## Tuning the band gap of MoSeS (single layer) by strain along a shortest lattice vector under uniaxial stress

The question is at which strain along a shortest lattice vector under uniaxial stress the band gap of MoSeS (single layer) reaches 1.30 eV, within 0.01 eV. I answer it with PBE calculations in CP2K. The protocol allows runs at 0, +1.2, +2.4 and +3.6 % and at no other settings.

My first calculation is at 0 %, with a result of 1.49 eV.

The first run, at the extreme end of the available settings, gave a result that was too high, so only the settings on one side of it remain. I continue with +2.4 %, which gives 1.30 eV.

The result lies within the tolerance. I end the search after two runs.